The aim here is to find the biaxial strain in the (100) plane that gives Sn3TeSeS (I4mm) a density of 6.10 g/cm³ within 0.01 g/cm³. All calculations were done with PBEsol in VASP 6.6.1. Only -2, -1, 0, +1 and +2 % can be used as settings.

The first run, at 0 %, gives 6.02 g/cm³. The value so far is too low. Since stretching a crystal usually lowers its density, I moved to -2 %, which gave 6.15 g/cm³. Drawing a straight line through the two most recent results puts the target at roughly -1.2 %. The nearest setting I can use is -1 %. It gives 6.10 g/cm³. The value is within the tolerance, so the search was complete after three runs.

Below, each run mentioned in the text appears in the order in which I performed it.

```
strain (%),density (g/cm³)
0,6.02
-2,6.15
-1,6.10
```